Finding the share of Cd replaced by Mg that brings ZnCdO2 (P3m1) to a chosen lattice parameter c

To find where the lattice parameter c of ZnCdO2 (P3m1) comes to 5.47 Å, within 0.02 Å, we vary the share of Cd replaced by Mg and calculate each setting with PBE in the unnamed plane-wave code. Each candidate setting must come from this list: 0, 33.3, 66.7 and 100 %.

The search opens at 100 % with a result of 5.20 Å. The search starts at an extreme setting, and the value there is too low. That leaves only one direction to go. Setting 66.7 % comes next and yields 5.31 Å.

A straight line through the last two runs reaches the target at about 18 %. The nearest available setting is 33.3 %, and it gives 5.47 Å. That meets the target of 5.47 Å within the tolerance, so no further runs are needed.